### Identifying crystals that contain zirconium with a target mean nearest-neighbour distance

Which of 9 crystals that contain zirconium has a mean nearest-neighbour distance of 2.803 Å, within 0.030 Å? To answer this, the mean nearest-neighbour distance is calculated candidate by candidate at the LDA level using Quantum ESPRESSO.

The table below lists the previously known mean atomic mass of each candidate.

| candidate | structure | mean atomic mass (u) |
|---|---|---|
| ZrHfV2Si4 | Pm | 60.49 |
| ZrCdO3 | R-3 | 50.33 |
| SrZrSeO2 | P4/mmm | 57.96 |
| ZrTi3O8 | C2/m | 30.23 |
| ZrSe | NiAs type | 85.10 |
| ZrCo2Si2 | I4/mmm | 53.05 |
| ZrAlB4 | Pmmm | 26.91 |
| Zr10SiSb6As | P-31m | 96.99 |
| ZrTiO4 | I-4m2 | 33.85 |

Among crystals that contain zirconium, previous calculations show that a higher mean atomic mass generally accompanies a larger mean nearest-neighbour distance. The selection is informed by this correlation.

The search starts with ZrSe, yielding 2.706 Å.

With the value too low, a higher mean atomic mass is sought, and Zr10SiSb6As (96.99 u) is selected. It returns 2.791 Å.

This crystal therefore meets the criterion of 2.803 Å, and the search concludes after two runs.